**Target volume per atom of AuRuGe2 (Pmn2_1): determination of the required biaxial strain in the (100) plane**

Sought is the biaxial strain in the (100) plane at which AuRuGe2 (Pmn2_1) has a volume per atom of 15.85 Å³, within 0.02 Å³. Calculations with PBEsol in VASP are used. Only -2, -1, 0, +1 and +2 % are supported as settings for new runs.

The first run, at 0 %, gives 16.12 Å³. It is known that stretching a crystal usually gives it more volume. With the current value too high, −2 % was therefore chosen next, and 15.86 Å³ was obtained. With this, 15.85 Å³ is matched within the tolerance after two runs, and the search is closed.